This entry searches 11 crystals of three elements for a minimum optical phonon frequency of 134.29 cm⁻¹. A deviation of 5.00 cm⁻¹ is accepted. Each candidate is calculated in turn with GFN1-xTB in tblite.

Each candidate has a bulk modulus from earlier calculations. These values are collected in the table.

| candidate | bulk modulus (GPa) |
|---|---|
| Co3PtSi4 (Pm) | 166 |
| Si5PbN8 (Pm) | 145 |
| In5BP6 (Cm) | 73 |
| InB3N4 (P-43m) | 249 |
| SiGe3Sn2 (P3m1) | 64 |
| Ga5SbAs4 (Cm) | 56 |
| IrRu3O8 (C2/m) | 172 |
| Si2PbN4 (Cc) | 145 |
| In3AsP2 (P-4m2) | 63 |
| Si2GeC (P-4m2) | 125 |
| Al3As2P (Imm2) | 68 |

This search draws on earlier results for crystals of three elements. In those, the minimum optical phonon frequency was mostly higher when the bulk modulus was higher. The next candidate is chosen accordingly. The search starts with InB3N4. The result is 252.13 cm⁻¹. The value is too high. The search moves to a lower bulk modulus. For Si2PbN4, with 145 GPa, the result is 79.63 cm⁻¹. The last two results, joined by a straight line, suggest a bulk modulus of about 178 GPa. Among those left, IrRu3O8 (172 GPa) is closest, and it gives 137.57 cm⁻¹. The crystal matches the target within the tolerance. No further candidates are needed.